There are 14 crystals of space group P4/mmm that contain nickel to choose from. We look for one with an elastic constant C33 of 289.85 GPa, within 4.00 GPa. The elastic constant C33 is calculated with MEAM in LAMMPS 22 Jul 2025, one candidate at a time.

For each candidate, the volume per atom is already known from previous calculations. The table collects them.

```
candidate   volume per atom (Å³)
Fe3CoNi2                  11.470
Mn2FeNi                   11.855
Mn3Co2Ni                  11.454
MnFe3Ni12                 11.243
MnFe2Ni3                  11.564
Fe2Co3Ni5                 11.316
MnFe5CoNi                 11.739
MnFe2CoNi8                11.241
FeCo2Ni                   11.221
CoNi                      11.014
Fe8Co7Ni                  11.654
CrFe2CoNi8                11.196
Fe7Co4Ni3                 11.579
Fe4Co3Ni                  11.627
```

Among crystals of space group P4/mmm that contain nickel, a larger volume per atom mostly goes with a lower elastic constant C33. This is known from earlier results. It guides the choice of candidates.

1. First comes Mn3Co2Ni. The calculated elastic constant C33 is 199.06 GPa.
2. We are below the target. Next is CoNi, with a smaller volume per atom of 11.014 Å³. Its result is 288.77 GPa.

The value agrees with 289.85 GPa within the tolerance. So this crystal is the one we wanted.